Finding the share of K replaced by Na that gives KAu2 (P6_3/mmc) a chosen density

The aim is to find the share of K replaced by Na that brings the density of KAu2 (P6_3/mmc) to 10.45 g/cm³, to within 0.04 g/cm³. Calculations use PBE in GPAW. Any run has to use one of 0, 25, 50, 75 and 100 %.

Starting at 100 %, the calculation yields 10.85 g/cm³. Starting from an extreme setting left just one direction open once the first value proved too high. Next in line is 75 %, which yields 10.63 g/cm³. A straight line through the last two runs reaches the target at about 55 %. The nearest available setting is 50 %, which gives 10.43 g/cm³. That is close enough to the target of 10.45 g/cm³, and the search stops here.

Below is every run from this study, in chronological order.

| share replaced (%) | density (g/cm³) |
|---|---|
| 100 | 10.85 |
| 75 | 10.63 |
| 50 | 10.43 |